The question here is which of 14 crystals of three elements has a maximum zone-centre phonon frequency without LO shift of 373 cm⁻¹, within 20 cm⁻¹, with the maximum zone-centre phonon frequency without LO shift calculated for one candidate at a time at the PET-MAD-S 1.6 level in UPET. Previous calculations have established the volume per atom for each candidate, and the table that follows gathers these results.

| candidate | volume per atom (Å³) |
|---|---|
| Mo2Si3Ge (P4mm) | 13.705 |
| Si3GeSn2 (I-4m2) | 25.307 |
| HfNbSi (P3m1) | 18.985 |
| AlCuTe2 (R-3m) | 22.666 |
| MgGeAs2 (I-42d) | 24.802 |
| Ba3SeS2 (P-6m2) | 34.117 |
| LiIn2Cu3 (P-3m1) | 17.962 |
| GaInS3 (R32) | 20.168 |
| ZnCd4Se5 (Imm2) | 27.500 |
| TaNbN (P3m1) | 13.531 |
| ZnBeSe2 (P3m1) | 19.960 |
| Hf3WSi2 (C2) | 17.232 |
| YAlN2 (P3m1) | 14.322 |
| TaVN2 (Pmm2) | 9.795 |

Among crystals of three elements, earlier results indicate that a larger volume per atom mostly goes together with a lower maximum zone-centre phonon frequency without LO shift, which served as a guide in selecting the next candidate.

The search starts with Mo2Si3Ge, for which the calculation gives 431 cm⁻¹. Because the last value is too high, Hf3WSi2 is chosen next for its larger volume per atom of 17.232 Å³, yielding 405 cm⁻¹. A straight line through the last two points indicates a volume per atom of about 21.573 Å³, and AlCuTe2, whose volume per atom of 22.666 Å³ is the nearest among the rest, returns 267 cm⁻¹. The linear estimate points to a volume per atom of about 18.492 Å³, and among the crystals still available HfNbSi, at 18.985 Å³, lies closest. It gives 408 cm⁻¹. Joining the last two results by a straight line suggests a volume per atom near 19.899 Å³. The nearest remaining candidate is ZnBeSe2, with 19.960 Å³, for which the result is 511 cm⁻¹. That ZnBeSe2 moves the result away from the target shows the limits of the rule of thumb, since the volume per atom is not all that counts. As the result exceeds the target, the search turns to a crystal with a larger volume per atom, namely GaInS3 (20.168 Å³), and obtains 361 cm⁻¹. The crystal thus satisfies the requirement, and the search concluded after six runs.